## Matching the band gap to a target across crystals that contain barium

Among 11 crystals that contain barium, which reaches a band gap of 1.467 eV to within 0.200 eV? SIESTA 5.4.2 calculations with PBEsol, one candidate at a time, will tell. Previous calculations provide the formation energy for each candidate, shown in the table.

| candidate | structure | formation energy (eV/atom) |
|---|---|---|
| BaSnSeO2 | P4/mmm | -1.5363 |
| Ba2SnO4 | I4/mmm | -2.5379 |
| BaCu4As2 | R-3m | -0.3496 |
| BaSrO4 | C2/m | -2.0597 |
| Ba2Hf2S5O | I4/mmm | -2.2636 |
| BaZn3Pb2O6 | C2 | -1.5671 |
| Ba2CaHf3O9 | Amm2 | -3.6198 |
| Ba2TaBiO6 | C2/m | -2.7035 |
| BaSrHf2O6 | Imm2 | -3.6017 |
| Ba3Hf2SnO9 | P-3m1 | -3.1802 |
| BaTe | rock salt | -1.8975 |

Among crystals that contain barium, a higher formation energy has mostly gone with a smaller band gap in earlier results, and the search uses this. The first candidate is Ba2Hf2S5O, with a band gap of 0.000 eV. Since that is too low, Ba3Hf2SnO9, with a lower formation energy of -3.1802 eV/atom, is next. Result: 4.255 eV. A straight line through the last two results puts the target at a formation energy of about -2.5796 eV/atom. Nearest among the rest is Ba2SnO4 (-2.5379 eV/atom), which gives 2.453 eV. After three runs, the search ends without a match. The results so far and the search rule place the wanted formation energy between -2.5379 eV/atom and -2.2636 eV/atom, but none of the untried candidates falls in that range. The closest result was that of Ba2SnO4, at 2.453 eV.